# Screening maximum atomic spin moments of crystals that contain copper

Which of 12 crystals that contain copper has a maximum atomic spin moment of 0.56 μB, within 0.10 μB? Candidates are calculated one at a time with AM05 in VASP. Structures were relaxed beforehand with PBE. Densities of states near the Fermi level for each candidate, from earlier calculations:

| candidate | structure | DOS within 0.2 eV of the Fermi level (states/eV per atom) |
|---|---|---|
| ZnCuO2 | Pmc2_1 | 0.77 |
| Co5Cu3 | P-6m2 | 0.85 |
| V2CuAuTe4 | P-6m2 | 0.94 |
| Al3CoCuRu | Amm2 | 0.48 |
| Co2Ni3Cu2 | R3m | 1.07 |
| Fe4Ni2Cu | R-3m | 1.17 |
| Fe2CuAuBi2 | P-4m2 | 0.99 |
| RbAlCuN2 | P-4m2 | 0.56 |
| MgTiCu2 | P4/mmm | 0.76 |
| CrCuAs | P-62m | 0.50 |
| CoCu | P3m1 | 0.83 |
| Fe5CuRh4 | P4/m | 0.99 |

For crystals that contain copper, past results show a higher density of states near the Fermi level usually together with a larger maximum atomic spin moment. Candidates are picked accordingly.

For Co2Ni3Cu2, the first candidate, the calculated maximum atomic spin moment is 1.72 μB. With the value too high, Co5Cu3 comes next for its lower density of states near the Fermi level of 0.85 states/eV per atom, and it gives 1.65 μB. Too high. Next is MgTiCu2, which has a lower density of states near the Fermi level (0.76 states/eV per atom), giving 0.29 μB. The two most recent results, joined by a straight line, point to a density of states near the Fermi level of roughly 0.78 states/eV per atom. ZnCuO2, with 0.77 states/eV per atom, is the nearest remaining candidate, and its calculation gave 0.54 μB. After four runs, ZnCuO2 hits the target of 0.56 μB with 0.54 μB.